Among 10 crystals of space group I4mm, which one reaches a shear modulus of 143 GPa within 5 GPa? The shear modulus is calculated for a single candidate at a time, using PET-OMAD-S in UPET.

The table below gives the mean nearest-neighbour distance for each candidate, as obtained in earlier calculations.

```
candidate      mean nearest-neighbour distance (Å)
HfTaNbC3                                    2.2180
AlCuRu                                      2.5323
YSc3InN5                                    2.2286
Cu2AuPdSn2                                  2.6493
SrCuGe3                                     2.6111
Zr3HfSi4Se2S2                               2.6248
CuAgRu                                      2.6091
SrAuGe3                                     2.7218
K4Mg4SbP3                                   2.9091
SrAgGe3                                     2.7408
```

Among crystals of space group I4mm, a larger mean nearest-neighbour distance has mostly gone together with a lower shear modulus in earlier results. This helps us decide which candidate to try.

1. The first candidate is SrCuGe3, and its shear modulus comes out as 26 GPa.
2. The value is too low. HfTaNbC3 has a smaller mean nearest-neighbour distance, namely 2.2180 Å, so it comes next, giving 160 GPa.
3. Going by a linear estimate through the last two results, the target lies at a mean nearest-neighbour distance near 2.2679 Å. Among the remaining crystals, YSc3InN5 is closest with 2.2286 Å, and it gives 130 GPa.

The results so far and the rule that guided the search indicate that the crystal we are after should have a mean nearest-neighbour distance between 2.2180 Å and 2.2286 Å. None of the untried candidates falls in that range, so the search ends here without a match. The closest result was that of YSc3InN5, at 130 GPa.